Which of 12 point defects in crystals that contain tantalum has a change in volume per atom of 1.931 %, within 0.100 %? We calculate the change in volume per atom one candidate at a time with r2SCAN+D3(BJ) in VASP 6.6.1. Values of the distance to the site's neighbours from earlier calculations are available for all candidates and appear in the table that follows.

| candidate | crystal structure | defect | mean distance to neighbours (Å) |
|---|---|---|---|
| TaMo3Se8 | P-6m2 | Br-doped, cell of 36 atoms | 2.631 |
| TaS2 | R3m | 12.5% Nb | 2.475 |
| TaWMo2S8 | P3m1 | 4.17% Sb | 2.921 |
| TaMoSe3S | P3m1 | P-doped, cell of 24 atoms | 2.431 |
| TaMo3S8 | P-6m2 | Br-doped, cell of 36 atoms | 2.623 |
| ZrHfTa2Te8 | P2/m | Nb-doped, cell of 24 atoms | 2.824 |
| TaMoSeS3 | P3m1 | I-doped, cell of 24 atoms | 2.834 |
| TaWSe4 | P-3m1 | Cl-doped, cell of 36 atoms | 2.532 |
| TaSnSeS3 | Pm | Ga-doped, cell of 24 atoms | 2.557 |
| TaWS4 | P-6m2 | V-doped, cell of 24 atoms | 2.376 |
| TaMoTeS3 | P3m1 | Br-doped, cell of 24 atoms | 2.702 |
| Ta3MoSe8 | Cm | 6.25% P | 2.432 |

Among point defects in crystals that contain tantalum, a larger distance to the site's neighbours has mostly gone with a larger change in volume per atom in earlier results, which helped direct the search.

Starting with Ta3MoSe8 with 6.25% P, the calculated change in volume per atom is -0.405 %. Since the result lies below the target, we turn to a crystal with a larger distance to the site's neighbours, namely Br-doped TaMoTeS3 (2.702 Å), which yields 1.957 %. Since this result lies within the tolerance, the crystal is the one sought, and no further candidates were needed.